Target: a mean nearest-neighbour distance of 1.9564 Å for TiNbO4 (Cmmm), within 0.0020 Å. To get there, the biaxial strain in the (100) plane is changed and each run is calculated in CP2K 2026.2 with PBEsol. The available settings are -3, -2, -1 and 0 %, and no others can be run.

First run at 0 %: 1.9852 Å. Stretching a crystal usually moves its atoms apart. With the value too high, that points to -2 % as the next setting. Result: 1.9553 Å. That is within the tolerance of the target, so the search stops here. Between the runs, the exact value of 1.9564 Å would be hit at roughly -1.93 %.